At which biaxial strain in the (100) plane does the mean nearest-neighbour distance of Ga2Tl2Te3Se (Fmm2) reach 2.730 Å, within 0.001 Å? We answer this with LDA calculations in CP2K 2026.2. Only the settings -1, 0, +1 and +2 % are available for runs.

We start at -1 % and obtain 2.734 Å. The first run uses a setting at the end of the available range and gives a value that is too high. Only settings on one side remain, so the next run uses +1 %, which gives 2.726 Å. A straight line through the two latest results meets the target near 0.0 %, so the next run uses 0 % and returns 2.730 Å. With the result inside the tolerance around the target of 2.730 Å, the search finishes after three runs.

All runs described above appear in the table below, in the order in which they ran.

\begin{tabular}{lr}
\hline
strain (\%) & mean nearest-neighbour distance (Å) \\
\hline
-1 & 2.734 \\
1 & 2.726 \\
0 & 2.730 \\
\hline
\end{tabular}